Selecting among crystals of three elements a crystal with a chosen estimated Vickers hardness

Here we search 9 crystals of three elements for one with an estimated Vickers hardness of 6.57 GPa, accepting a deviation of 0.50 GPa. The calculations, made one candidate at a time, use PET-MAD-S 1.6 in UPET. The table below lists the bulk modulus of each candidate, as known from earlier calculations.

```
candidate         bulk modulus (GPa)
GeSn2N4 (P2_1/m)               137.9
Ga3As2N (P3m1)                  84.8
Si7Ge3C4 (R3m)                 124.9
In3As2P (Imm2)                  58.6
Si3Ge3N8 (R-3m)                280.2
Si3GeC2 (Cm)                   151.3
In8Sb3P5 (Pm)                   54.6
GaB2P3 (Imm2)                  130.8
Ga5In3Sb8 (P3m1)                45.3
```

Within crystals of three elements, earlier results show that the estimated Vickers hardness is mostly higher when the bulk modulus is higher. This observation guides the choice that follows. To begin with, we calculate Si3GeC2 and find an estimated Vickers hardness of 14.07 GPa. Since the value is too high, the next candidate should have a lower bulk modulus. We take Ga3As2N (84.8 GPa) and find 6.19 GPa. This crystal meets the target within the tolerance, which concludes the search.